Using the biaxial strain in the (0001) plane to bring the volume per atom of GaIn3O6 (R3) to a chosen value

The question was at which biaxial strain in the (0001) plane the volume per atom of GaIn3O6 (R3) would reach 12.083 Å³, within 0.020 Å³, and we answered it with PET-OMAD-S calculations in UPET 0.3.1. Only the settings -1.2, 0, +1.2 and +2.4 % are admissible for the calculations.

Our first try was at 0 %, which came out at 11.935 Å³.

Since stretching a crystal usually gives it more volume, and our value was too low, we went to +2.4 % next. It came out at 12.244 Å³.

The linear estimate from the last two runs put the target at about +1.1 %, so we went to +1.2 %, the nearest available setting. That gave 12.085 Å³.

That fell inside the tolerance, and we were done after three runs.